The question is which of 12 crystals that contain gallium has a volume per atom of 24.7 Å³ to within 0.8 Å³. The volume per atom is obtained candidate by candidate from PBEsol calculations in VASP. The following list gives the known mean atomic mass for all candidates.

\begin{tabular}{lrr}
\hline
candidate & structure & mean atomic mass (u) \\
\hline
Ga6Cu2As3PTe4 & Fmm2 & 82.0 \\
Ga4Pt & Ccce & 94.8 \\
NbGaSe2O2 & Cmmm & 58.8 \\
AlGaRh2 & P-3m1 & 75.6 \\
Ga3InSb4 & P-43m & 101.4 \\
GaInSe2 & I222 & 85.6 \\
Al2GaB2N5 & Cm & 21.5 \\
Zn3Ga2 & R-3m & 67.1 \\
Ga4SbAsN2 & P3m1 & 62.9 \\
Ga4GeO8 & C2/m & 36.9 \\
Mn2GaAgTe4 & I-42m & 99.7 \\
AlGa2Sb3 & I-4m2 & 88.6 \\
\hline
\end{tabular}

Earlier results for crystals that contain gallium show that those with a higher mean atomic mass mostly have a larger volume per atom, and we use this to guide the choice of the next candidate.

1. For the first candidate, Ga4SbAsN2, the calculation gives 16.9 Å³.
2. That is too low, so the next candidate should have a higher mean atomic mass: AlGa2Sb3, with 88.6 u, which gives 28.8 Å³.
3. The linear estimate from the last two results is a mean atomic mass of roughly 79.7 u. Among those left, Ga6Cu2As3PTe4, at 82.0 u, is nearest, and its calculation gives 24.3 Å³.

This is the crystal we were looking for, so the search ends here after three runs.